The task is to find the biaxial strain in the (0001) plane that gives ScInN2 (P3m1) an electronic permittivity of 6.784 within 0.008. Each run is a PBEsol calculation in VASP. The set of possible settings is fixed: -3, -2, -1 and 0 %.

I started at 0 %, which gives 6.943. The first result, taken at the outermost setting, exceeded the target. The search can only move one way from there, so −1 % followed, giving 6.871. Drawing a straight line through the last two results gives roughly −2.2 %. The next run is at −2 %, the nearest available setting, and gives 6.819. A linear estimate from the last two points puts the target near −2.7 %. The closest setting that can be run is −3 %, and it gives 6.786. That is within the tolerance, so the search stops here.